# How the biaxial strain in the (0001) plane controls the volume per atom of KNbO3 (R3m)

The question here is at which biaxial strain in the (0001) plane the volume per atom of KNbO3 (R3m) reaches 13.584 Å³, within 0.030 Å³, and we answer it with PBE calculations in GPAW. We're limited here, because the only settings available for a run are -1, 0, +1 and +2 %.

First we try −1 %. That gives 13.166 Å³.

The value so far is too low, and since stretching a crystal usually gives it more volume, the next setting to try is 0 %, which gives 13.366 Å³.

The linear estimate from the last two runs is about +1.1 %. We take +1 %, as close as we can get, which gives 13.581 Å³.

That is close enough, and with three runs made the search is finished.

Below, the runs we just went through are gathered into a single table, kept in the order they were done.

| strain (%) | volume per atom (Å³) |
|---|---|
| −1 | 13.166 |
| 0 | 13.366 |
| 1 | 13.581 |